# InAgTeS (I2_12_12_1): uniaxial stress controlled by strain along [100] under uniaxial stress

To locate the strain along [100] under uniaxial stress that brings the uniaxial stress of InAgTeS (I2_12_12_1) to 0.21 GPa (tolerance 0.04 GPa), we carried out a series of r2SCAN calculations with VASP 6.6.1. Calculations are available only at the following settings: -2, -1, +1 and +2 %.

We began at +2 %, which yields 0.46 GPa.

It is known that more stretching needs more tensile stress. As the value so far was too high, the search moved to -1 %, where the result was -0.21 GPa.

The straight line through the last two points meets the target at roughly +0.9 %. We therefore ran +1 %, the nearest available setting, and obtained 0.22 GPa.

The result is within the tolerance, so no further runs were required.

All of the calculations discussed in this section are listed below in the order of execution.

| strain (%) | uniaxial stress (GPa) |
|---|---|
| 2 | 0.46 |
| -1 | -0.21 |
| 1 | 0.22 |